For Si2Ge3Sn (Imm2), we look for the strain along [001] under uniaxial stress giving a band gap of 0.19 eV, accepting results within 0.01 eV. The calculations use optB88-vdW in CP2K 2026.2. The workflow supports runs at the following settings only: -1, -0.5, 0 and +0.5 %.

A first calculation at -0.5 % returns 0.23 eV. Too high. A single run cannot indicate the direction of change, so we try +0.5 % next, which gives 0.15 eV.

Drawing a straight line through the two most recent points suggests about 0.00 %. The closest setting that can be used is 0 %, yielding 0.19 eV. That is within the tolerance of the target value, and no further runs are needed.